## Matching a wanted band gap among crystals of space group I4mm that contain oxygen

This search runs through 12 crystals of space group I4mm that contain oxygen, one r2SCAN+rVV10 calculation in the unnamed code at a time, until a band gap of 1.2 eV, within 0.1 eV, turns up. The following table collects the formation energy of each candidate, as known from earlier calculations.

```
candidate       formation energy (eV/atom)
MgCdPb2O4                            -1.42
ZrTiGe2O6                            -2.39
BaNb2Al2Pb3O12                       -2.63
SnPbTeO2                             -1.02
ZnCdPb2O4                            -1.11
BaTa2Al2Pb3O12                       -2.70
TiPbTeO2                             -1.73
Sr2Ca2BiSbO                          -1.86
SnPb3O4                              -1.33
CdCuPb2O4                            -0.96
BaTi2PbO6                            -3.05
Sr3PbO4                              -2.41
```

Among crystals of space group I4mm that contain oxygen, a higher formation energy mostly goes with a smaller band gap, according to earlier results. The search uses this to pick its next candidate.

TiPbTeO2 goes first, with a band gap of 0.0 eV. The result falls short. The next candidate, BaTa2Al2Pb3O12, has a lower formation energy of -2.70 eV/atom and yields 2.0 eV. On a straight line, the target sits at a formation energy around -2.31 eV/atom. We pick ZrTiGe2O6, whose formation energy of -2.39 eV/atom comes closest, and obtain 1.8 eV. Too high. We turn to Sr2Ca2BiSbO, whose formation energy is higher at -1.86 eV/atom, and obtain 1.1 eV. After four runs, Sr2Ca2BiSbO delivers 1.1 eV and meets the target.